## Reaching a target density in WN (WC type) by adjusting the strain along [1-100] under uniaxial stress

We want to find the strain along [1-100] under uniaxial stress at which WN (WC type) has a density of 16.210 g/cm³, give or take 0.010 g/cm³. To find it, we run PET-MAD-S 1.6 calculations in UPET 0.3.1. The available settings are limited to 0, +1.2, +2.4 and +3.6 %.

Starting at +1.2 %, the result is 16.119 g/cm³. Our current value is too low, and stretching a crystal usually lowers its density. The search therefore moves to 0 %, which gives 16.209 g/cm³. That is within the tolerance, so the search ends here.